The band gap of Al2PN (P-4m2) is to be brought to 0.22 eV, within 0.02 eV, by adjusting the thickness of a film with (100) faces. All runs use PBE in Quantum ESPRESSO 7.5. The admissible settings are limited to 5.3, 8.9, 12.4 and 16 Å.

A first calculation is made at 16 Å, with the result 0.72 eV. An extreme setting was used for the first run, and the resulting value exceeded the target. The remaining settings all lie on one side of it. Of these, 12.4 Å came next and gave 0.67 eV. The last step went in the right direction but not far enough, so 8.9 Å is tried next. It gives 0.66 eV. The direction was correct, though the step was too small. At 5.3 Å, further on, the value is 0.23 eV. The target is thereby reached within the tolerance, which ends the search after a total of four runs.